Among 14 crystals of space group P3m1 that contain silicon, the search looks for an elastic constant C33 of 270.94 GPa, within 10.00 GPa. Each candidate receives its own calculation with PBEsol in the unnamed plane-wave code. The following table gives the mean nearest-neighbour distance of each candidate from earlier calculations.

| candidate | mean nearest-neighbour distance (Å) |
|---|---|
| V2CoNi2Si4 | 2.32 |
| TaMo2SiC4 | 1.99 |
| ZrTa2SiC4 | 2.01 |
| Si5GeC6 | 1.89 |
| Ti2CoNi2Si4 | 2.35 |
| TaNbSi2C4 | 1.95 |
| NbVSi | 2.47 |
| Si5SnC6 | 1.90 |
| NbMoSiC | 2.29 |
| Si3Ge3Sn2 | 2.47 |
| HfNbSi | 2.56 |
| TiMoSi | 2.53 |
| Si5PbC6 | 1.90 |
| SiGe3Sn2 | 2.52 |

For crystals of space group P3m1 that contain silicon, earlier results link a larger mean nearest-neighbour distance to a lower elastic constant C33 in most cases. The choice of the next candidate follows this trend.

The search starts with Si5SnC6, whose elastic constant C33 comes out at 498.66 GPa. Too high. A candidate with a larger mean nearest-neighbour distance follows, namely Ti2CoNi2Si4 at 2.35 Å, and yields 276.89 GPa. The crystal therefore fits the target, which ends the search.